# Search among crystals of three elements for a crystal with the wanted bulk modulus

Which of 14 crystals of three elements has a bulk modulus of 196.37 GPa, within 6.00 GPa? We calculate the bulk modulus for one candidate at a time with PBEsol in VASP 6.6.1.

The table below collects the volume per atom of the candidates from earlier calculations.

| candidate | structure | volume per atom (Å³) |
|---|---|---|
| Al3BP4 | P-43m | 17.999 |
| CaLiP | P-62m | 18.871 |
| AlB2Sb3 | I-4m2 | 21.392 |
| NaLiO4 | P2/m | 10.777 |
| In4Sb3P | Pmm2 | 32.105 |
| BaSrCl4 | P4/mmm | 29.778 |
| LuSc3N | Pm-3m | 18.910 |
| ZnPdF6 | R-3 | 12.161 |
| TiNiSi | Pnma | 12.801 |
| InNi3Bi | P-6m2 | 15.997 |
| Cs3AgO | P6_3/mmc | 38.550 |
| Al4SiO8 | C2/m | 9.586 |
| CoRu3Si8 | Pm-3m | 14.242 |
| NaInTe2 | R-3m | 29.663 |

The search draws on earlier results for crystals of three elements, which show that a larger volume per atom mostly comes with a lower bulk modulus.

The first candidate is Al3BP4, with a bulk modulus of 100.25 GPa. This is too low, so the next candidate has a smaller volume per atom: Al4SiO8, at 9.586 Å³. It gives 192.31 GPa. This result meets the target: Al4SiO8 gives 192.31 GPa, found after two runs.